**Setting the lattice parameter c of Ge2BiSbTe5 (R3m) through the pressure**

The question is at which pressure the lattice parameter c of Ge2BiSbTe5 (R3m) reaches 51.9496 Å, within 0.1000 Å. It is answered by calculations with rev-vdW-DF2 in VASP. At settings other than 0, 1.5, 3 and 6 GPa, no runs could be done.

The first run, at 6 GPa, gives 51.3753 Å. It is known that pressure usually shortens the lattice parameters. With the current value too low, the search therefore moves to 3 GPa, where the result is 52.0172 Å. Since this value satisfies the tolerance, the search terminates after two runs.